### Share of Se replaced by S and the ionisation energy of GeSe (single layer)

We look for the share of Se replaced by S that brings the ionisation energy of GeSe (single layer) to 4.731 eV (tolerance 0.020 eV), calculating with HSEsol in VASP. Before these calculations, all structures had been relaxed with PBEsol. The calculations can be run at 0, 25, 50, 75 and 100 % and at no other settings.

Starting at 100 %, the result is 4.824 eV. 75 % is tried next and gives 4.720 eV. It was the only direction left, because the first run used an extreme setting and its value was too high. This meets the target of 4.731 eV within tolerance, and the search ends after two runs in total. The runs suggest, by interpolation, that exactly 4.731 eV lies at about 77.6 %.